The target is a mean nearest-neighbour distance of 2.5064 Å for Ga3InAs4 (Amm2), with a tolerance of 0.0020 Å. The setting varied is the biaxial strain in the (001) plane. Each run uses GFN1-xTB in tblite. The set of possible settings was limited to 0, +1.5, +3 and +4.5 %.

The first run, at 0 %, gives 2.4861 Å. The value obtained so far is too low. Since stretching a crystal usually moves its atoms apart, the search moves to +3 %. This run gives 2.5067 Å. The tolerance is met, and the search stops after two runs.